For BaCaTi2O6 (P4/mmm), we seek the strain along [001] under uniaxial stress at which the uniaxial stress comes to −3.058 GPa within 0.600 GPa, using PBEsol calculations in the unnamed plane-wave code. Calculations are available only at -2, -1, +1 and +2 %, so the answer must be chosen from these settings.

In the first run, at −2 %, the value obtained is −6.382 GPa. Because more stretching needs more tensile stress, a value that is too low calls for a move to −1 %. That setting gives −3.036 GPa. This meets the target of −3.058 GPa within the tolerance, and no further runs are needed.